Searching crystals of three elements for a target density

I looked for a crystal among 13 crystals of three elements with a density of 7.71 g/cm³, give or take 0.20 g/cm³. Each candidate was calculated in turn with PET-OMat-S in UPET.

For each candidate the mean atomic mass is already known and given here.

\begin{tabular}{lr}
\hline
candidate & mean atomic mass (u) \\
\hline
ScTiN2 (P3m1) & 30.2 \\
NbInBi (Cc) & 138.9 \\
AlIn4P5 (R3m) & 64.1 \\
TiTaO4 (Pnc2) & 48.8 \\
FeCo3B2 (Fmm2) & 42.4 \\
NiCu2Ag (P3m1) & 73.4 \\
ZnPb2Se3 (Immm) & 119.4 \\
MnFePd6 (Fm-3m) & 93.7 \\
Al3CuPt (P3m1) & 67.9 \\
La2Zr2O7 (Fd-3m) & 52.0 \\
Nb4CN3 (P-3m1) & 53.2 \\
AgIrW2 (Pmm2) & 166.9 \\
YCo4B (P6/mmm) & 55.9 \\
\hline
\end{tabular}

The choice follows a trend seen earlier among crystals of three elements, where a higher mean atomic mass mostly goes with a higher density.

I began with TiTaO4 and got 7.13 g/cm³. To bring the value up I chose YCo4B, with a higher mean atomic mass (55.9 u). It gives 7.57 g/cm³. This is the crystal I was looking for, so the search ends here.